**The density of FeCuP (P-62m) as a function of pressure**

Calculations with MACE-MPA-0, done in MACE 0.3.16, are used to find the pressure at which the density of FeCuP (P-62m) comes to 7.264 g/cm³, within a tolerance of 0.020 g/cm³. For reference, the available settings are 0, 2, 4 and 6 GPa, and no others.

At 0 GPa, the first calculation yields 7.136 g/cm³. It is known that pressure raises the density. With the current value too low, the next setting to try is 4 GPa, which yields 7.353 g/cm³. The last two points define a straight line that meets the target at about 2.4 GPa. At 2 GPa, the closest available setting, the value is 7.251 g/cm³. With this, the target of 7.264 g/cm³ is reached within the tolerance, and no further runs are needed.